For Ga4Te3Se (P3m1), the band gap depends on the share of Se replaced by S. Runs with PBE+D3(BJ) in GPAW find the share of Se replaced by S that gives 0.359 eV, within 0.009 eV. Runs are possible only at 0, 33.3, 66.7 and 100 %.

The search starts at 66.7 %. The result is 0.404 eV. The value is too high. One run does not show the direction. A second run at 33.3 % gives 0.361 eV. The result is close enough to the target. No further run is needed.